At which pressure does the density of SiGeO4 (P6_3) come to 3.119 g/cm³, within 0.030 g/cm³? Calculations with PBE in VASP are used to answer this. Results can be obtained for 0, 3, 6, 9 and 12 GPa, and for no setting in between or beyond.

Starting at 0 GPa, the result is 2.677 g/cm³. The next run uses 3 GPa and gives 2.863 g/cm³. It was chosen because the value so far is too low and pressure raises the density. The linear estimate from the last two runs is about 7.1 GPa. The closest setting that can be run is 6 GPa, and it gives 3.010 g/cm³. A straight line through the last two runs reaches the target at about 8.2 GPa. The nearest available setting is 9 GPa, which gives 3.127 g/cm³. This is within the tolerance, and the search ends here.